Calculations with PBE+D3(BJ) in CP2K 2026.2 are run on 13 crystals that contain calcium, one after the other, until one has a volume per atom of 41.296 Å³ within 0.500 Å³. We already have the mean atomic mass for every candidate, as follows.

\begin{tabular}{lrr}
\hline
candidate & structure & mean atomic mass (u) \\
\hline
BaCaH4 & Pmn2\_1 & 30.2 \\
BaCa3O4 & C2/m & 40.2 \\
Ca3SiGe5 & R3 & 56.8 \\
Ca2LiGa & Heusler & 39.2 \\
CaO3 & Pmm2 & 22.0 \\
SrCaF4 & P4/mmm & 33.9 \\
Sr2CaMgF8 & I4/mmm & 32.6 \\
BaCaMgTeO6 & F-43m & 42.5 \\
CaSn2PbO6 & Pmm2 & 58.1 \\
CaSe3 & Pmm2 & 69.2 \\
Ca3SiO & Imma & 32.9 \\
CaS3 & Pmm2 & 34.1 \\
SrCaPI & Pmm2 & 71.4 \\
\hline
\end{tabular}

For crystals that contain calcium, a higher mean atomic mass mostly goes with a larger volume per atom. The choice of candidate follows this.

The search begins with Sr2CaMgF8. The calculated volume per atom is 14.397 Å³. The value is below the target, so we pick a higher mean atomic mass. SrCaPI has 71.4 u and gives 41.441 Å³. This meets the target of 41.296 Å³. The search ends here.